At which biaxial strain in its plane does the electron affinity of Sc2TeSe2 (single layer) reach 4.420 eV, within 0.005 eV? Calculations with HSEsol in the unnamed plane-wave code answer this. All structures come from an earlier relaxation with PBEsol. The runs are limited to 0, +1.2, +2.4 and +3.6 %.

At +1.2 %, the first run yields 4.458 eV. This is too high. One run does not show which way to go. A second run at 0 % gives 4.494 eV. By a linear estimate, the target lies at about +2.5 %. The next run is at +2.4 %, the nearest available setting. It yields 4.422 eV. This is close enough to the target of 4.420 eV. The search is complete.

The table gives each run in the sequence in which it was done.

| strain (%) | electron affinity (eV) |
|---|---|
| 1.2 | 4.458 |
| 0 | 4.494 |
| 2.4 | 4.422 |